**Pressure as a means of fixing the density of Cu2PBr (P-6m2)**

Target: a density of 5.19 g/cm³ ± 0.03 g/cm³ for Cu2PBr (P-6m2). Parameter varied: pressure. Method: PBE+D3(BJ), VASP 6.6.1. Calculations can be carried out at the following settings only: 0, 2, 4 and 6 GPa.

An initial run at 0 GPa returns 4.95 g/cm³. The current result is too low. It is known that pressure raises the density, so the search moves to 2 GPa, where the value is 5.17 g/cm³. The value is within the tolerance, which ends the search after two runs.